The task is to find, among 12 films with (010) faces that contain antimony, one with a work function within 0.060 eV of 4.552 eV. Each candidate requires a separate PBEsol calculation in GPAW. Earlier calculations give the following values of mean nearest-neighbour distance for the candidates.

```
candidate         crystal structure                    film  mean nearest-neighbour distance (Å)
CoSbS(010)                   Pmn2_1                   9.6 Å                                 2.27
AlIn2Sb2P(010)                 Imm2                   6.6 Å                                 2.62
Al2Ga3Sb4As(010)                 Cm                   6.4 Å                                 2.58
In2BiSb(010)                 P2_1/m                   7.2 Å                                 3.09
GaIn2BiSb2(010)                Imm2                   6.9 Å                                 2.77
Ca2GaSb(010)                   Amm2                   4.6 Å                                 2.86
GaIn2Sb3(010)                  Imm2                   6.8 Å                                 2.73
In3SbP2(010)                   Imm2                   6.5 Å                                 2.58
Ba6SiGe3Sb2(010)                  –  8 Å, Sb at the surface                                 3.00
BiSbTe2Se(010)                   Cm                   6.4 Å                                 2.76
Ge2Sb2Te5(010)                   Cm                   9.0 Å                                 2.81
Al2InSbAs2(010)                Imm2                   6.4 Å                                 2.54
```

Among films with (010) faces that contain antimony, a larger mean nearest-neighbour distance has in earlier results mostly gone with a smaller work function. The choice of candidates follows this rule.

The first run, on Ba6SiGe3Sb2(010), yields 3.207 eV. Too low. Next: Al2InSbAs2(010), with a smaller mean nearest-neighbour distance (2.54 Å). Result: 4.853 eV. A linear estimate gives about 2.62 Å for the mean nearest-neighbour distance required. Among the candidates not yet calculated, AlIn2Sb2P(010) is closest at 2.62 Å. Its result is 4.672 eV. A straight line through the last two results puts the target at a mean nearest-neighbour distance of about 2.67 Å. Of the crystals left, GaIn2Sb3(010) comes nearest, with 2.73 Å, and gives 4.530 eV. The target of 4.552 eV is met by GaIn2Sb3(010), at 4.530 eV, after four runs.